# Search for a given maximum atomic spin moment among crystals of space group R3m

For 8 crystals of space group R3m, the maximum atomic spin moment is calculated successively with PBE in GPAW 26.7.0 until one is found with a value of 2.20 μB, within 0.10 μB.

Previous calculations have established the density of states near the Fermi level of each candidate, and these values are summarized in the table.

| candidate | DOS within 0.2 eV of the Fermi level (states/eV per atom) |
|---|---|
| RuBiO3 | 0.53 |
| BaTiO2 | 0.66 |
| K2RuBr3Cl3 | 0.65 |
| Mn2NiAuAs2 | 0.25 |
| Mn2NiAuBi2 | 0.24 |
| CdNiSe2 | 0.76 |
| Mn2NiAuSb2 | 0.24 |
| MgMnAs2 | 0.34 |

The choice of candidates rests on earlier findings for crystals of space group R3m, according to which their densities of states near the Fermi level and maximum atomic spin moments mostly vary in opposite directions.

The search begins with BaTiO2, for which the calculation gives 0.27 μB. Because this value is below the target, the next calculation concerns MgMnAs2, whose density of states near the Fermi level is lower, at 0.34 states/eV per atom. It returns 3.18 μB. A linear estimate from the last two results puts the target near a density of states near the Fermi level of 0.45 states/eV per atom. Of the candidates still available, RuBiO3, at 0.53 states/eV per atom, is closest, and its calculation yields 0.66 μB. Taken together with the guiding rule, the results place the density of states near the Fermi level of the desired crystal between 0.34 states/eV per atom and 0.53 states/eV per atom, in keeping with the target of 2.20 μB. No candidate yet to be examined has a density of states near the Fermi level in this range, and the search therefore concluded without a result. Of the crystals computed, MgMnAs2 came closest, with 3.18 μB.